We seek the pressure at which BaZrCuO4 (I4mm) has a mean nearest-neighbour distance of 2.059 Å, to within 0.001 Å. The answer comes from PBEsol calculations run in Quantum ESPRESSO 7.5. The accessible settings are limited to 0, 2, 4 and 8 GPa.

The search begins at 0 GPa, which yields 2.084 Å. The value so far is too high. It is known that pressure usually brings the atoms closer together. The next run therefore uses 2 GPa, which gives 2.077 Å. A linear estimate based on the two most recent runs gives about 7.1 GPa. The nearest setting available is 8 GPa, and the result there is 2.059 Å. The target of 2.059 Å is thus met within the tolerance. The search ends after three runs.